Target transverse strain for Zn3Cd2Se2S3 (R3m): a search over strain along [0001] under uniaxial stress

At which strain along [0001] under uniaxial stress does the transverse strain of Zn3Cd2Se2S3 (R3m) reach -0.83 %, within 0.09 %? I answer this with PBEsol calculations in VASP. I can run calculations only at the following settings: -3, -1.5, +1.5 and +3 %.

At +1.5 %, the result is -0.44 %.

Result so far: too high. It is known that a crystal that is stretched in one direction usually shrinks across it, which points to +3 %. That run gives -0.85 %.

It matches the target of -0.83 % within the tolerance. Search complete.